Among 15 crystals of space group R3m I want to find one with a volume per atom of 7.0 Å³, within 1.0 Å³. The volume per atom is computed with PBE in the unnamed plane-wave code for one candidate after another.

What I have to start with is the mean atomic mass of each candidate, listed below.

| candidate | mean atomic mass (u) |
|---|---|
| Mg2Zn3Te5 | 88.28 |
| Li3GeN | 21.49 |
| MgO | 20.15 |
| Sb3S2 | 85.88 |
| CaB2 | 20.57 |
| LiH2 | 2.99 |
| B3Bi2Br | 88.38 |
| MgBe3 | 12.84 |
| SrO | 51.81 |
| CaO | 28.04 |
| SbSe5 | 86.10 |
| Ge2Se | 74.74 |
| BaTe | 132.47 |
| Mg2Cd3Te5 | 102.38 |
| PbF2 | 81.73 |

Earlier results for crystals of space group R3m show that those with a higher mean atomic mass mostly have a larger volume per atom. I use this to guide my choice.

I start with Ge2Se, whose volume per atom comes out at 21.4 Å³. Since the value lies above the target, I choose a crystal with a lower mean atomic mass. This is CaO (28.04 u), which gives 14.2 Å³. The result is too high. The next candidate should have a lower mean atomic mass, so I take LiH2, with 2.99 u, and obtain 7.6 Å³. This is near enough to 7.0 Å³, and I take this crystal as the one sought.